### Finding the pressure that gives BaF2 (fluorite) a target density

At what pressure does the density of BaF2 (fluorite) reach 5.79 g/cm³, within 0.04 g/cm³? We answer this with PBEsol calculations in VASP. The settings open to us are limited to 0, 4, 8 and 12 GPa.

The first run, at 0 GPa, gives 5.05 g/cm³. The current value is too low. As pressure raises the density, 4 GPa is the sensible next step, and it gives 5.34 g/cm³.

Linearly, the target should lie near 10.2 GPa. The closest setting available is 12 GPa, and it gives 5.80 g/cm³. That falls within the tolerance, which ends the search after three runs.